To find which of 12 crystals of three elements has an electronic permittivity within 0.30 of 8.44, I calculated the candidates in turn with PBEsol, using VASP 6.6.1. All structures had been relaxed with PBE first, and I used them as they were. The table below lists the minimum direct gap of each candidate, which I took from earlier calculations.

| candidate | structure | minimum direct gap (eV) |
|---|---|---|
| YAl2N3 | P3m1 | 2.570 |
| ScInN2 | R-3m | 2.271 |
| Na3TaSe4 | I-43m | 1.588 |
| K2NaCl3 | P-3m1 | 4.813 |
| Rb2ZrCl6 | Fm-3m | 3.590 |
| Al2GaN3 | P3m1 | 2.779 |
| SrCa2F6 | I4/mmm | 6.879 |
| ScAlN2 | P3m1 | 3.141 |
| Cs2ZrCl6 | Fm-3m | 3.666 |
| Al4AsP3 | Amm2 | 1.347 |
| SiSnC2 | P6_3mc | 2.042 |
| SrPbCl4 | R-3m | 4.015 |

Among crystals of three elements, a larger minimum direct gap has mostly gone with a lower electronic permittivity in earlier results. I let that steer which candidate to try.

First up was K2NaCl3, at 2.40. As the last result was too low, the search moved to a smaller minimum direct gap and took Al4AsP3 (1.347 eV), giving 8.68. So the answer is Al4AsP3, with 8.68. I needed two runs to get there.